This search looks among 15 crystals of three elements for one with a density of 10.7 g/cm³, within 0.3 g/cm³. Candidates are calculated one by one with PBEsol in VASP 6.6.1.

All candidates have a known mean atomic mass. The table gives these values.

```
candidate             mean atomic mass (u)
K5CuSb2 (R-3m)                        62.8
MgCdS2 (P3m1)                         50.2
InAsP2 (Cm)                           62.9
ZnFeO2 (P4/mmm)                       38.3
Si4SnC5 (Cm)                          29.1
NaAg3F4 (Pm-3m)                       52.8
ScInN2 (C2/m)                         46.9
In3CoAu2 (P3m1)                      132.9
YAuPb (half-Heusler)                 164.4
Mg3Zn5Te8 (Pmm2)                      88.8
Ga3B2As5 (R3m)                        60.5
AlCo2O4 (spinel)                      29.8
Ni7Pd2Sn3 (P3m1)                      81.7
Ce2AsO2 (I4/mmm)                      77.4
TiGe2O6 (C222)                        32.1
```

We choose candidates using a trend in earlier results for crystals of three elements. In these, the density is mostly higher when the mean atomic mass is higher. We start with AlCo2O4, which gives 5.1 g/cm³. The value falls short of the target. Mg3Zn5Te8, whose mean atomic mass is higher at 88.8 u, is calculated next. It gives 4.9 g/cm³. The result for Mg3Zn5Te8 went the wrong way. The mean atomic mass is clearly not the only factor. The search goes on. Since the value is too low, we move to a higher mean atomic mass. The candidate is YAuPb (164.4 u), which gives 10.7 g/cm³. This is the crystal we were looking for. No more candidates are needed.